Here is how I searched 10 crystals of three elements for a Fermi velocity of 5.2 ×10⁵ m/s, to within 0.1 ×10⁵ m/s. Each candidate was calculated separately with PW91 in Quantum ESPRESSO 7.5. All structures had been relaxed with PBEsol first, and I used them as they were. These are the candidates, each with its known mean atomic mass:

```
candidate  structure  mean atomic mass (u)
InAu2Pd       P4/mmm                 153.8
Hg2AsI          P3m1                 150.8
WMoN2           P3m1                  77.0
Nb2CN           P3m1                  53.0
Ti2SiGe         C2/m                  49.1
AgSbTe2         R-3m                 121.2
HgSiBi2         P3m1                 161.7
CoPtO2          R-3m                  71.5
MgScAg2      Heusler                  71.3
Zn2HgSn        F-43m                 112.5
```

I chose with one rule in mind: for crystals of three elements, earlier results show the mean atomic mass and the Fermi velocity mostly rise together, so a higher mean atomic mass points to a higher Fermi velocity.

I started with CoPtO2, whose Fermi velocity came out at 6.7 ×10⁵ m/s. That was too high. I tried Ti2SiGe next, with a mean atomic mass of 49.1 u, which is lower, and found 3.4 ×10⁵ m/s. The last two points, on a straight line, suggest a mean atomic mass of about 61.3 u. Among those left, Nb2CN is nearest with 53.0 u. It came out at 3.7 ×10⁵ m/s. As the last result was too low, the search moved to a higher mean atomic mass and took MgScAg2 (71.3 u), giving 5.2 ×10⁵ m/s. That makes this the crystal I was after, matching 5.2 ×10⁵ m/s closely enough.